### Identification of a crystal with a given minimum direct gap among crystals that contain indium

Among 10 crystals that contain indium, one with a minimum direct gap of 0.387 eV, within 0.080 eV, was sought. The minimum direct gap was calculated for one candidate at a time with SIESTA at the PBEsol level. The table below gives the formation energy of each candidate, as obtained in earlier calculations.

```
candidate    structure  formation energy (eV/atom)
ScInO3              Cm                     −2.6229
Sc2AlInN4         C2/m                     −1.4957
YInN2             P3m1                     −0.9859
Y2GaInN4         I-4m2                     −1.0686
Ga2In3As2P3        R3m                     −0.2388
Hf2In2O7          C2/m                     −2.5663
LiInSe2          I-42d                     −0.8697
GaInHgTe4         Aem2                     −0.2581
GaInCu2O4        P-3m1                     −1.2036
Y2InN3            Immm                     −1.3928
```

Among crystals that contain indium, a higher formation energy has mostly been found together with a smaller minimum direct gap in earlier results. The choice of the next candidate is guided by this.

The search was started with Y2InN3. Its minimum direct gap was found to be 1.527 eV. A result above the target was obtained, so GaInHgTe4 was selected, having a higher formation energy of −0.2581 eV/atom. The calculation gave 0.388 eV. The target of 0.387 eV is thus met within the tolerance, and the search is concluded after two runs.